**Films that contain nitrogen: locating a target band gap**

This entry seeks, among 10 films that contain nitrogen, one with a band gap of 2.208 eV, within 0.100 eV. The band gap is calculated for one candidate at a time with r2SCAN in VASP.

Earlier calculations give the mean nearest-neighbour distance of each candidate, as listed below.

| candidate | crystal structure | film | mean nearest-neighbour distance (Å) |
|---|---|---|---|
| B3P2N(100) | Imm2 | 7.5 Å | 1.67 |
| Ga2AsN(11-20) | P3m1 | 7.1 Å | 2.03 |
| Al2PN(11-20) | R3m | 6.9 Å | 1.96 |
| MgCd2C3N6(010) | C2/m | 5.2 Å | 1.46 |
| ZrTi2N3(10-10) | P-3m1 | 5.3 Å | 1.95 |
| BN(10-10) | wurtzite | 6.6 Å | 1.42 |
| HfTiCN(110) | P4/mmm | 4.4 Å | 2.13 |
| GaBN2(11-20) | P3m1 | 5.7 Å | 1.56 |
| InN(10-10) | wurtzite | 9.3 Å | 2.10 |
| Zr2TaC2N(001) | I4/mmm | 20.5 Å | 2.21 |

Among films that contain nitrogen, a larger mean nearest-neighbour distance has mostly gone with a smaller band gap in earlier results, and the search uses this to choose. The first candidate is MgCd2C3N6(010), with a band gap of 2.619 eV. With the result too high, GaBN2(11-20) is chosen for its larger mean nearest-neighbour distance of 1.56 Å. It returns 2.248 eV. With this result, the crystal sought has been found, and the search stops after two runs.